At what biaxial strain in the (001) plane does the minimum direct gap of SiGe3O8 (Cmmm) reach 2.085 eV, within 0.010 eV? We answer this with LDA calculations in FLEUR. The calculations start from structures that had been relaxed with PBEsol. Runs are limited to 0, +1, +2 and +3 %, and no intermediate settings are available.

We begin at +3 %, which gives 1.926 eV. At the extreme setting used first, the value was too low. Settings on one side are therefore the only ones left, and +1 % was tried next. It gave 2.085 eV. This lies within the tolerance, and the search is complete after two runs in total.